# Adjusting strain along [100] under uniaxial stress to reach a chosen density in CsSnIBrCl (P4/mmm)

Calculations with r2SCAN in VASP were used to find the strain along [100] under uniaxial stress that brought the density of CsSnIBrCl (P4/mmm) to 4.07 g/cm³, within 0.01 g/cm³. Settings available for the runs: -2.4, -1.2, 0, +1.2 and +2.4 %. Nothing in between could be run.

Run 1 was made at +2.4 % and gave 3.92 g/cm³. The value so far was too low. Since stretching a crystal usually lowers its density, the next run used 0 %, on the side this pointed to, and gave 3.99 g/cm³.

A linear estimate placed the target at about -2.7 %. The run was made at -2.4 % instead, as the nearest possible setting, and gave 4.06 g/cm³. This result was close enough to the target of 4.07 g/cm³, within the tolerance, and the search was finished.